Finding the biaxial strain in the (100) plane that gives Al2Ga2AsP3 (Pm) the density we want

So, for Al2Ga2AsP3 (Pm): which biaxial strain in the (100) plane brings its density to 3.530 g/cm³, to within 0.009 g/cm³? We'll work it out with PET-OMAD-S, using UPET. Keep in mind that the choices are 0, +1.2, +2.4 and +3.6 %. We can't do a run at any other setting.

Our first run is at 0 %, and it comes out at 3.590 g/cm³. We know that stretching a crystal usually lowers its density. With the current value too high, the sensible next step is +1.2 %, and that gives 3.526 g/cm³. So we're within the tolerance, and that ends the search.